Among 8 crystals of two elements, we search for one with a maximum zone-centre phonon frequency without LO shift of 130.6 cm⁻¹ within 10.0 cm⁻¹, calculating each candidate separately with PET-MAD-S 1.6 in UPET.

The table below lists the volume per atom of every candidate, taken from earlier calculations.

| candidate | volume per atom (Å³) |
|---|---|
| ScAl2 (cubic Laves) | 17.8 |
| ScZn4 (I4/mmm) | 15.9 |
| Au3Pb (Pmmn) | 21.6 |
| ThPd (Pnma) | 24.2 |
| SiC (rock salt) | 8.2 |
| HfS2 (P2_1/c) | 20.3 |
| LaPd3 (Cu3Au type) | 18.5 |
| MgZr3 (I4/mmm) | 22.8 |

For crystals of two elements, earlier results show that a larger volume per atom mostly goes with a lower maximum zone-centre phonon frequency without LO shift, and the choice of candidates followed this trend.

For the first candidate, MgZr3, the result is 244.7 cm⁻¹. Since the value is too high, the next candidate is ThPd, with a larger volume per atom of 24.2 Å³. Its result is 135.3 cm⁻¹. The result matches the target of 130.6 cm⁻¹ within the tolerance, so this crystal is the one sought.